Picking out one of the crystals that contain antimony by its effective electron mass

The goal is an effective electron mass of 0.29 mₑ, with a tolerance of 0.04 mₑ, among 12 crystals that contain antimony. We work through them one by one with r2SCAN calculations in VASP 6.6.1. Just so it's clear, the relaxation of the structures was done earlier, with PBEsol. We can start from what earlier calculations tell us, namely the minimum direct gap of each candidate:

| candidate | structure | minimum direct gap (eV) |
|---|---|---|
| InSbTe2Se | Cm | 0.557 |
| AlGa2InSb4 | Cm | 0.412 |
| K2Li8NbSbO10 | P1 | 4.273 |
| In3SbP2 | Imm2 | 0.386 |
| AgSbSO | P3m1 | 1.735 |
| Al3Ga4SbAs6 | I-4m2 | 1.163 |
| Al3Ga2Sb2As3 | Cm | 1.365 |
| AlInSbP | P-4m2 | 0.550 |
| LaSb3O9 | C222_1 | 2.162 |
| AlGa2InSb4 | Pmm2 | 0.606 |
| Sr2SbCl | P3m1 | 1.581 |
| Zn3AuSbO6 | R-3c | 0.374 |

Among crystals that contain antimony, a larger minimum direct gap has mostly gone with a larger effective electron mass in earlier results, so we can use the minimum direct gap as a guide.

For the first run we take AlGa2InSb4 (Pmm2) and get 0.04 mₑ. The value is below the target, so we move to Al3Ga2Sb2As3, with its larger minimum direct gap of 1.365 eV. It gives 0.27 mₑ. Since the result is within the tolerance of the target value, this is the crystal we wanted.